The target is a minimum direct gap of 3.29 eV for GaN (wurtzite), to within 0.01 eV. Runs with HSE06@PBE in GPAW at different values of the biaxial strain in the (0001) plane are used to locate it. The crystal structures used here had been relaxed beforehand with PBEsol. The calculations are restricted to the following settings: -2.25, -1.5, -0.75 and 0 %.

Starting at 0 %, we obtain 3.20 eV.

Since the value from the first run is too low and that run already used the end of the range, every remaining candidate lies on one side. The next candidate, -0.75 %, gives 3.25 eV.

Drawing a straight line through the two most recent points gives roughly -1.35 % for the target. The closest setting we can use is -1.5 %, and it yields 3.29 eV.

The search is therefore complete after three runs.